Search among 15 crystals that contain nitrogen for a density of 9.09 g/cm³, tolerance 0.30 g/cm³. Method: r2SCAN+SOC in the unnamed plane-wave code, one candidate per run.

The mean atomic mass of each candidate is already known:

| candidate | structure | mean atomic mass (u) |
|---|---|---|
| GaN | rock salt | 41.9 |
| ZrHf2CN2 | P3m1 | 81.4 |
| Si5SnN8 | Pm | 26.5 |
| TaMo3N4 | P-3m1 | 65.6 |
| Nb5MoN6 | P-6m2 | 53.7 |
| TaNbN2 | Pmm2 | 75.5 |
| ZrHfMoN3 | P3m1 | 67.9 |
| Nb2CN | Imm2 | 53.0 |
| Ta6CN2 | P-31m | 125.1 |
| HfTi3N4 | Pmmm | 47.3 |
| TaNbN2 | P-6 | 75.5 |
| HfTi2N3 | P2/m | 52.7 |
| TaN | rock salt | 97.5 |
| TaMoCN | Pmm2 | 75.7 |
| TaNb4C2N3 | P-6m2 | 61.9 |

Guide for the choice: among crystals that contain nitrogen, a higher mean atomic mass has mostly come with a higher density in earlier results.

Run 1 is TaMoCN. The density comes out at 11.88 g/cm³. Too high. We choose Nb5MoN6, with a lower mean atomic mass of 53.7 u. It gives 8.45 g/cm³. Linear estimate from the last two results: mean atomic mass near 57.8 u. Closest remaining candidate: TaNb4C2N3, at 61.9 u. Result: 9.25 g/cm³. This is the crystal in question, and the search is done.